Finding the pressure that gives NaBiS2 (P4/mmm) a chosen density

The question here is at which pressure the density of NaBiS2 (P4/mmm) reaches 5.41 g/cm³, within 0.02 g/cm³. We answer it with r2SCAN calculations in GPAW 26.7.0. The available settings are limited to 0, 1, 2, 3 and 4 GPa.

At 3 GPa, the first calculation yields 5.62 g/cm³. Our current value is too high, and pressure raises the density. The search therefore moves to 2 GPa, which gives 5.54 g/cm³. From a straight line through the previous two runs, the estimate is about 0.4 GPa. The next run is at 0 GPa, as near to it as we can get, giving 5.38 g/cm³. Between 0 GPa and 2 GPa the value passes the target. Trying 1 GPa, inside that range, we get 5.46 g/cm³. Here the search finds no suitable setting. Neighbours 0 GPa and 1 GPa give results on either side of 5.41 g/cm³, and both are outside the tolerance. The best we can do is 0 GPa, at 5.38 g/cm³. Interpolating in a straight line between the two results, the target would be reached at about 0.4 GPa.

For reference, here are all of these runs again, in the order they were carried out.

```
pressure (GPa)  density (g/cm³)
3                          5.62
2                          5.54
0                          5.38
1                          5.46
```